We search for the strain along [0001] under uniaxial stress that brings the volume per atom of CrSi2 (P6_422) to 11.499 Å³ ± 0.020 Å³. All runs use r2SCAN in VASP 6.6.1. Runs are possible only at -2.4, -1.2, 0, +1.2 and +2.4 %.

The first run, at 0 %, gives 11.587 Å³.
So far the value is too high. We know that stretching a crystal usually gives it more volume. The search therefore moves to -1.2 % and obtains 11.510 Å³.
The target is met within the tolerance, and the search is complete.